# Finding the biaxial strain in the (110) plane that gives NaGdGa6 (P4/mmm) a chosen volume per atom

The task is to find the biaxial strain in the (110) plane at which NaGdGa6 (P4/mmm) has a volume per atom of 19.124 Å³, within 0.050 Å³, using PBE in VASP. Calculations are available only at -4.5, -3, -1.5 and 0 %.

The search starts at 0 %, which gives 19.820 Å³. So far the result is too high, and stretching a crystal usually gives it more volume. The search therefore continues with -1.5 %, giving 19.446 Å³. A straight line through the last two runs reaches the target at about -2.8 %. The nearest available setting, -3 %, gives 19.116 Å³. That lies close enough to the target of 19.124 Å³, and the search stops here.